The search looks among 14 crystals that contain gadolinium for one with a density of 6.7 g/cm³, within 0.2 g/cm³. Candidates are calculated one by one with PBE in VASP 6.6.1.

The candidates and their known mean atomic masses are:

<table>
<tr><th>candidate</th><th>mean atomic mass (u)</th></tr>
<tr><td>GdAl2N3 (P4/mmm)</td><td>42.21</td></tr>
<tr><td>GdN (zinc blende)</td><td>85.63</td></tr>
<tr><td>GdN (WC type)</td><td>85.63</td></tr>
<tr><td>LaGdO2 (I4/mmm)</td><td>82.04</td></tr>
<tr><td>GdO (WC type)</td><td>86.62</td></tr>
<tr><td>GdN (P6_3/mmc)</td><td>85.63</td></tr>
<tr><td>GdIrF (P4/mmm)</td><td>122.82</td></tr>
<tr><td>Gd2O (I4_1/amd)</td><td>110.17</td></tr>
<tr><td>GdScO3 (Pnma)</td><td>50.04</td></tr>
<tr><td>GdIrF (P4/nmm)</td><td>122.82</td></tr>
<tr><td>GdO (zinc blende)</td><td>86.62</td></tr>
<tr><td>GdAu2H (P4/mmm)</td><td>138.05</td></tr>
<tr><td>GdO4 (P-43m)</td><td>44.25</td></tr>
<tr><td>GdSn (CsCl type)</td><td>137.98</td></tr>
</table>

For crystals that contain gadolinium, earlier results link the mean atomic mass to the density: where the mean atomic mass is higher, the density is mostly higher. The choice of candidates follows this.

1. First, GdO4 is calculated: 5.7 g/cm³.
2. With the value too low, the next candidate is GdScO3, with a higher mean atomic mass (50.04 u). It yields 6.6 g/cm³.

This crystal meets the target of 6.7 g/cm³, so the search stops here.